In this example we search among 12 crystals that contain lanthanum. The goal is a volume per atom of 24.44 Å³, within 0.60 Å³. We run PBE calculations in CP2K, one candidate after another.

We already know the mean atomic mass of each candidate. They are shown in the table below.

| candidate | structure | mean atomic mass (u) |
|---|---|---|
| KLaHf2O6 | Amm2 | 63.10 |
| LaTaO4 | C2/m | 63.98 |
| CsLaSi4 | Pmmm | 64.03 |
| LaV2BiO8 | I-4m2 | 48.15 |
| LaHg2 | P6/mmm | 180.03 |
| LaGaNi4 | P-6m2 | 73.90 |
| La2Zr2O7 | Fd-3m | 52.02 |
| La4Y2O9 | C2/m | 58.50 |
| LaScSn | I4/mmm | 100.86 |
| KLaSn2O6 | Amm2 | 51.14 |
| LaNi2Ge2 | Fmmm | 80.31 |
| La2PtO4 | I4/mmm | 76.70 |

For crystals that contain lanthanum, a higher mean atomic mass mostly goes with a larger volume per atom. Earlier results show this. It helps us pick the next candidate.

Let us begin with La2PtO4. Its volume per atom is 15.45 Å³. The result is below what we want. We turn to LaScSn, which has a higher mean atomic mass of 100.86 u. Its calculation gives 30.01 Å³. A straight line through the last two results puts the target at a mean atomic mass of about 91.62 u. Of the remaining candidates, LaNi2Ge2 comes nearest (80.31 u), and it gives 17.90 Å³. After three runs, the search has not found the crystal it was looking for. The search rule and the results so far both point to a mean atomic mass between 80.31 u and 100.86 u. We checked the remaining candidates against this range. None of them falls inside it. For comparison, the closest result was 30.01 Å³, for LaScSn.